# Finding the share of Hf replaced by Ti that gives Hf3Si2 (P4/mbm) a target volume per atom

For Hf3Si2 (P4/mbm), we search for the share of Hf replaced by Ti that gives a volume per atom of 17.2 Å³ within 0.1 Å³, using PBEsol in Quantum ESPRESSO 7.5. The data set contains runs at 0, 16.7, 50, 83.3 and 100 % only.

A first run at 83.3 % returns 15.3 Å³. That is too low, and one run does not show which way to go, so a second run follows at 50 %. It gives 16.2 Å³. A straight line through the last two runs reaches the target at about 13 %. The nearest available setting is 16.7 %, which gives 17.2 Å³. This value falls within the tolerance of the target, so the search ends here after three runs.